**Finding the biaxial strain in the (010) plane that gives MgGeO3 (Cmcm) the wanted volume per atom**

Question: which biaxial strain in the (010) plane brings the volume per atom of MgGeO3 (Cmcm) to 9.20 Å³, within 0.03 Å³? We use vdW-DF-cx calculations in SIESTA to find out. Only the settings -2, -1, 0, +1 and +2 % can be used for the runs.

We start at 0 %. The result is 9.49 Å³. The current value is too high. Because stretching a crystal usually gives it more volume, the next setting is -1 %. This run gives 9.34 Å³. From the last two runs, a straight line points to about -1.9 %. We use -2 %, the nearest available setting. The result is 9.19 Å³. This is within the tolerance, so the search ends.